Calculations with PBEsol, performed in Quantum ESPRESSO 7.5, are used to find the pressure at which AlRu (CsCl type) has a maximum zone-centre phonon frequency without LO shift of 339.9 cm⁻¹, allowing a deviation of 2.0 cm⁻¹. Calculations are available only at the settings 0, 3, 6 and 12 GPa.

The search begins at 0 GPa, where the result is 322.5 cm⁻¹.

The result of the first run, made at an end of the range, is too low. Only settings on one side are left, and 6 GPa comes next, giving 338.7 cm⁻¹.

The result falls within the tolerance, which ends the search after two runs.